This search asks at which pressure the lattice parameter a of MoSnO4F2 (Pmmm) reaches 3.804 Å, within 0.002 Å. WC calculations in SIESTA answer it. Runs exist only at the following settings: 0, 2, 4 and 6 GPa.

The search begins at 0 GPa, which gives 3.841 Å. The current value is too high, and pressure usually shortens the lattice parameters. The search therefore continues with 4 GPa, where it finds 3.815 Å. The last two runs, joined by a straight line, point to about 5.7 GPa. The closest available setting, 6 GPa, gives 3.804 Å. The result is close enough to the target, and no further run is needed.